**Finding the biaxial strain in the (001) plane at which ZnSnTeC (I2_12_12_1) has a desired mean nearest-neighbour distance**

This study addressed the biaxial strain in the (001) plane required for a mean nearest-neighbour distance of 2.282 Å in ZnSnTeC (I2_12_12_1), within 0.002 Å. The mean nearest-neighbour distance was calculated with PBE using VASP 6.6.1. Only the settings -2, -1, 0, +1 and +2 % were available for the calculations.

The starting point was 0 %, with a result of 2.303 Å. The next step followed from the fact that stretching a crystal usually moves its atoms apart. Given that the value so far was too high, −1 % was evaluated and produced 2.293 Å. A linear estimate based on the last two runs gave about −2.1 %, and the next calculation was made at the nearest setting, −2 %. It gave 2.282 Å. This met the target of 2.282 Å within the tolerance, completing the search after three runs.